Problem: at which biaxial strain in the (0001) plane does the in-plane stress of CrMoCN (P3m1) reach −1.97 GPa, to within 0.40 GPa? We answer this with PBEsol calculations in the unnamed code. Keep in mind that calculations are available only at -2, -1, +1 and +2 %, so the answer has to be one of these settings.

We start at +2 % and obtain 3.28 GPa. So far the result is too high. Recall that more stretching needs more tensile stress. Following that, we try +1 % next and obtain 1.80 GPa. From the last two runs, a linear estimate gives roughly −1.5 %. The closest available choice is −2 %, where we find −4.95 GPa. The linear estimate through the last two runs is about −0.7 %. At −1 %, the nearest setting available, the result is −2.19 GPa. The result lies within the tolerance, and we are done.